### Fe4Co3Pt (P4/mmm): setting the volume per atom by share of Co replaced by Mn

At what share of Co replaced by Mn does the volume per atom of Fe4Co3Pt (P4/mmm) reach 12.162 Å³, within 0.010 Å³? Calculations with PET-OMat-S in UPET 0.3.1 answer this. Each run must use one of the listed settings. These are 0, 33.3, 66.7 and 100 %.

We start at 0 %. The result is 12.197 Å³. The first run used the setting at one end of the range. Its result was too high. Only settings on one side remain, so 33.3 % comes next. It gives 12.166 Å³. This is within the tolerance. The search ends.